For MoSe2 (single layer), the biaxial strain in its plane that gives an electron affinity of 4.02 eV, within 0.02 eV, is sought with PBEsol calculations in PySCF. Structures were relaxed beforehand with r2SCAN. Runs can be made at 0, +0.75, +1.5 and +2.25 % and at no other settings.

Starting at 0 % gives 3.90 eV.

The first run sat at the edge of the settings and fell short. Only one side is left to try. +0.75 % comes next and yields 4.01 eV. That meets the target of 4.02 eV within tolerance. The search stops here, after two runs.